Goal: a mean nearest-neighbour distance of 1.958 Å (tolerance 0.002 Å) for GaInO3 (C2/m), by adjusting the pressure. Method: r2SCAN in the unnamed plane-wave code. I can only run calculations at the following settings: 0, 4, 8 and 16 GPa.

At 0 GPa, the first result was 1.968 Å.
At this point the result is too high. I know that pressure usually brings the atoms closer together, so the next setting to try is 8 GPa. It gave 1.947 Å.
A straight line through the last two runs reaches the target at about 3.8 GPa. The nearest available setting is 4 GPa, which gave 1.957 Å.
The result lies within the tolerance of the target, so no further runs are needed.